# The density of Tl3AsSe3 (R3m) as we varied the pressure

What we set out to find was the pressure that brought the density of Tl3AsSe3 (R3m) to 7.21 g/cm³ within 0.05 g/cm³, using PET-MAD-S 1.6 calculations in UPET. Only the settings 0, 1, 2 and 3 GPa are admissible for the calculations.

We opened with a run at 1 GPa. It returned 7.59 g/cm³. At this point the value was too high. We knew that pressure raises the density, so we moved to 0 GPa, which gave 7.20 g/cm³.

That was within the tolerance, so we stopped there. Between the runs, an interpolation put exactly 7.21 g/cm³ at roughly 0.03 GPa.